Aim: to find the pressure at which the lattice parameter c of AlAuTeSe (Pmm2) reaches 5.242 Å, within 0.020 Å. Method: PBE+D3(BJ) calculations in Quantum ESPRESSO 7.5. The protocol allows calculations at 0, 2, 4, 6 and 8 GPa and at no intermediate or further settings.

The first run is made at 0 GPa and gives 5.689 Å. At this stage the result is too high, and pressure usually shortens the lattice parameters. Setting 2 GPa is therefore run next. It gives 5.501 Å. Estimate (straight line through the last two runs): about 4.8 GPa. Next run at 4 GPa, nearest available. Result: 5.377 Å. Drawing a straight line through the two latest results puts the target near 6.2 GPa, so the next run is at 6 GPa. It gives 5.283 Å. Not far enough yet. The next setting, 8 GPa, lies further in the same direction and returns 5.206 Å. At this point the search stops without success. The results for the adjacent settings 6 GPa and 8 GPa lie on either side of the target of 5.242 Å, but neither is within the tolerance. Setting 8 GPa is the closer, with 5.206 Å. Drawing a straight line between the two results gives about 7.1 GPa for the target.